Films that contain magnesium: locating a crystal with a chosen surface energy

The goal is a surface energy of 0.66 J/m², within 0.06 J/m². We test 11 films that contain magnesium one by one, using PBE in VASP 6.6.1. Earlier calculations give the mean nearest-neighbour distance of each candidate:

```
candidate        crystal structure    film  mean nearest-neighbour distance (Å)
KMgSb(100)                  P4/nmm   9.7 Å                               3.0778
CaMg2Sn2S5(100)             I4/mmm   4.0 Å                               2.5508
MgAl2N2(11-20)                R-3m   4.5 Å                               1.8886
Mg3TeSeS(11-20)               P3m1   6.4 Å                               2.5120
Mg3SeO2(11-20)               P-3m1   5.0 Å                               2.1677
MgSiP2(10-10)                 R-3m   4.1 Å                               2.3964
LiMg2(0001)               P6_3/mmc  22.7 Å                               3.0820
Mg4ZnS5(100)                  C2/m  10.6 Å                               2.4059
MgTa2O6(100)              P4_2/mnm   9.5 Å                               1.9324
MgZn2CdO4(010)                  Cm   5.1 Å                               1.9537
MgSiN2(110)                  I-42d   9.8 Å                               1.8063
```

The choice follows a trend from earlier results for films that contain magnesium: where the mean nearest-neighbour distance is larger, the surface energy is mostly lower. The search begins with CaMg2Sn2S5(100), which gives 0.27 J/m². Below the target, the search moves to a smaller mean nearest-neighbour distance and takes Mg3SeO2(11-20) (2.1677 Å). This gives 0.81 J/m². Linear estimate: a mean nearest-neighbour distance of about 2.2741 Å. Nearest remaining candidate: MgSiP2(10-10), at 2.3964 Å. Result: 0.66 J/m². The result is close enough to 0.66 J/m², so this is the crystal looked for.